We search for the biaxial strain in the (001) plane that brings the minimum direct gap of HfSnO4 (Cmmm) to 2.280 eV. The tolerance is 0.008 eV. All runs use LDA in SIESTA. Runs are possible only at -2.25, -1.5, -0.75 and 0 %.

First run: at −1.5 %, the value is 2.226 eV. The value is too low. With one point the direction is unclear. At −0.75 %, the second run gives 2.170 eV. A linear estimate from the last two runs points to about −2.22 %. We run at −2.25 %, the closest setting available. The result is 2.279 eV. This falls within the tolerance of the target value, 2.280 eV. The search ends after three runs.

The following table collects every run, in order of execution.

| strain (%) | minimum direct gap (eV) |
|---|---|
| −1.5 | 2.226 |
| −0.75 | 2.170 |
| −2.25 | 2.279 |